**Which of the crystals of space group P3m1 had the transverse speed of sound we wanted**

Among 16 crystals of space group P3m1, we looked for a crystal whose transverse speed of sound came to 2.587 km/s, to within 0.070 km/s, running SevenNet-l3i5 in SevenNet for one candidate at a time.

For every candidate the mean atomic mass was on hand from the start, listed in the table below.

| candidate | mean atomic mass (u) |
|---|---|
| NbMoN | 67.6 |
| TaSiC2 | 58.3 |
| Zn2TeSe | 84.3 |
| Nb2GeC | 67.6 |
| MgZnCdSe3 | 73.2 |
| Zn2CdHg3Se6 | 109.9 |
| ScIn3N4 | 55.7 |
| GaInN2 | 53.1 |
| MnZnSO | 42.1 |
| Cd4Te2SeS | 102.0 |
| Zn2CdHgS4 | 71.5 |
| GaIn3N4 | 58.8 |
| MgHg2S3 | 86.9 |
| NbMoN2 | 54.2 |
| Mn4SeS3 | 49.4 |
| Si3Pb4C | 115.6 |

We relied on a trend from earlier results for crystals of space group P3m1: a higher mean atomic mass mostly came with a lower transverse speed of sound.

1. The first candidate was MgZnCdSe3, and its transverse speed of sound came out as 1.935 km/s.
2. That was too low, so the next crystal had a lower mean atomic mass. It was GaInN2, with 53.1 u, and it gave 3.173 km/s.
3. Joining the last two results with a straight line, we put the target at a mean atomic mass of roughly 62.6 u. We took GaIn3N4, the closest one left at 58.8 u, and got 2.921 km/s.
4. The value was too high. Next came NbMoN, a crystal with a higher mean atomic mass (67.6 u), and it gave 2.584 km/s.

So this crystal was the one, and the search ended.